**Determination of the thickness of a film with (110) faces that gives GaN (zinc blende) a prescribed minimum direct gap**

The aim is to establish the thickness of a film with (110) faces for which the minimum direct gap of GaN (zinc blende) lies within 0.01 eV of 1.66 eV. To this end, runs at several settings were made with PBEsol in the unnamed code. The available settings are restricted to 4.9, 8.1, 11.3 and 14.6 Å, and no intermediate values can be computed.

The first run, at 4.9 Å, gives 1.74 eV.

The search began at a setting at the edge of the range, where the value proved too high. This leaves settings on a single side, of which 11.3 Å comes next. Its result is 1.59 eV.

The runs at 4.9 Å and 11.3 Å enclose the target. At 8.1 Å, lying between these settings, the value is 1.66 eV.

The deviation from the target is within the tolerance, and the search ends here.

A complete list of the runs, arranged in the order in which they were made, is given below.

```
thickness (Å)  minimum direct gap (eV)
4.9                               1.74
11.3                              1.59
8.1                               1.66
```